# Screening films with (100) faces that contain silicon by work function

Among 12 films with (100) faces that contain silicon, we want one whose work function is 2.768 eV, within 0.040 eV. The work function is calculated for each candidate in turn, with PBEsol in VASP 6.6.1.

Earlier calculations give the following mean nearest-neighbour distance for each candidate.

```
candidate        crystal structure                    film  mean nearest-neighbour distance (Å)
WMoSi2Ge2(100)                   –  8 Å, Ge at the surface                                2.601
NiPdSi2(100)                  P2_1                  13.5 Å                                2.358
CaPd2Si2(100)               I4/mmm                   6.2 Å                                2.515
Co2SiGe(100)                  P2_1                  13.4 Å                                2.315
Pd4SiGe(100)                  C2/m                   6.6 Å                                2.407
NiPdSiGe(100)               Pmn2_1                  10.0 Å                                2.334
Ti2Ag2SiGe(100)             Pmn2_1                   3.8 Å                                2.574
ZrTiSi2Ge2(100)                 C2                   6.5 Å                                2.585
LaYSi(100)                  I4/mmm                   8.9 Å                                2.980
ZrTiSi2(100)                Pmn2_1                   7.4 Å                                2.488
TiNiSiGe(100)               Pmn2_1                   5.8 Å                                2.421
ZrCuSiP(100)                P4/nmm                   5.3 Å                                2.430
```

For films with (100) faces that contain silicon, earlier results point to a trend: as the mean nearest-neighbour distance goes up, the work function mostly goes down. So a larger mean nearest-neighbour distance suggests a smaller work function, and we pick accordingly.

Starting with NiPdSiGe(100), we get a work function of 4.668 eV. The result is above target, so a larger mean nearest-neighbour distance is called for. LaYSi(100) has 2.980 Å and comes out at 2.790 eV. The search is done, since this crystal is the match. Total: two runs.